This search seeks the biaxial strain in the (0001) plane for which SrZn2Sb2 (P-3m1) has a volume per atom of 28.3 Å³, with a tolerance of 0.1 Å³. Each run is an r2SCAN calculation performed in VASP 6.6.1. Within this study, a crystal can be evaluated at 0, +1.5, +3 and +4.5 % only.

Starting at +1.5 %, one obtains 27.8 Å³. The result up to this point is too low. Given that stretching a crystal usually gives it more volume, the setting +4.5 % is examined next. It gives 28.8 Å³.

The last two results, joined by a straight line, point to about +3.0 %. Calculation at the nearest available setting, +3 %, returns 28.3 Å³. This is within the tolerance around the target, and no further runs are needed. The search required three runs in total.